Among 10 crystals that contain tin, one with a Young's modulus of 183 GPa to within 6 GPa is sought. Each candidate in turn is calculated with MACE-MPA-0 in MACE.

The volume per atom of every candidate is known from previous calculations and is collected in the following table.

| candidate | volume per atom (Å³) |
|---|---|
| Ni3AuSn2 (P-3m1) | 15.161 |
| CaTi2SnO6 (P4/mmm) | 11.991 |
| Mg2SiSnN4 (Ama2) | 12.679 |
| Cu3Ag3Sn2 (Pm) | 16.941 |
| TiSnO3 (Imma) | 12.395 |
| SiSn2C3 (Cmc2_1) | 14.236 |
| MnNi2Sn (Heusler) | 13.955 |
| AuPd2SnSb (P3m1) | 20.293 |
| CaSn3 (Cu3Au type) | 27.190 |
| MgTiGeSnO6 (R3) | 12.109 |

The choice of candidates rests on earlier results for crystals that contain tin: in these, a larger volume per atom usually comes with a lower Young's modulus.

The search starts with Cu3Ag3Sn2, which gives 58 GPa. The value falls short of the target, so the search moves to a smaller volume per atom, taking CaTi2SnO6 (11.991 Å³). Its result is 238 GPa. A straight line through the last two results suggests a volume per atom near 13.503 Å³. MnNi2Sn, at 13.955 Å³, is the nearest remaining candidate and yields 116 GPa. By a linear estimate, a volume per atom of about 12.876 Å³ should meet the target. Among the remaining crystals, Mg2SiSnN4 lies nearest with 12.679 Å³. Its result is 184 GPa. It is thus the crystal that was looked for.